To find a mean nearest-neighbour distance of 2.6543 Å, within 0.0400 Å, among 15 crystals of three elements, we calculate the mean nearest-neighbour distance of single candidates in turn, with PET-OMat-S in UPET 0.3.1. Each candidate's mean atomic mass is already available. The table below collects these values.

```
candidate  structure  mean atomic mass (u)
FeAuSi2       Pmn2_1                  77.2
HfTi3Si8        C222                  45.6
MgTaHg6        P-6m2                 176.1
CuAg2Ir3        P3m1                 142.7
Hf2GeO6         C222                  58.4
NiCuF4          Cmmm                  33.0
Fe3Ni2Pd        C2/m                  65.2
Ni2Pt4Ge3       Amm2                 124.0
ScAlAg2      Heusler                  71.9
Si5PbN8          I-4                  32.8
Ti3WSi8         Amm2                  46.0
Ir4SiGe3          Pm                 126.9
Cd3Se2S         C2/m                  87.9
Ti2Pb3S7      I4/mmm                  78.5
YReSi         P4/nmm                 101.1
```

Earlier results for crystals of three elements show that those with a higher mean atomic mass mostly have a larger mean nearest-neighbour distance. We use this to guide the choice. Our first candidate, FeAuSi2, has a mean nearest-neighbour distance of 2.3669 Å. The result is below the target. We therefore try YReSi, with a higher mean atomic mass of 101.1 u, and obtain 2.6793 Å. This crystal meets the requirement, which completes the search.